**Finding the share of K replaced by Na that gives K3Au3Sb2 (R-3m) the wanted band gap**

For K3Au3Sb2 (R-3m) I looked for the share of K replaced by Na that gives a band gap of 0.3 eV, accepting a deviation of up to 0.1 eV. The calculations were done with PBE in SIESTA. Only the following settings can be run: 0, 33.3, 66.7 and 100 %.

The first run, at 100 %, gives 0.0 eV.

I began at one end of the available settings. The value was too low, so the only settings left to try were on one side, and I continued with 66.7 %. It gave 0.3 eV. This value is acceptable, and I stopped the search.